Finding the biaxial strain in the (0001) plane that gives AlN (wurtzite) a chosen strain normal to the plane

We want to know at which biaxial strain in the (0001) plane the strain normal to the plane of AlN (wurtzite) comes to -1.2 %, allowing a deviation of 0.1 %. Calculations with LDA in CP2K give the answer. The runs can only be made at the following settings: -2, -1, +1 and +2 %.

We start at -1 %. This gives 0.5 %. At this point the value is too high. It is known that a crystal that is stretched in a plane usually gets thinner across it, so the search moves to +2 %. The result there is -1.2 %. With this result close enough to -1.2 %, the search ends after two runs.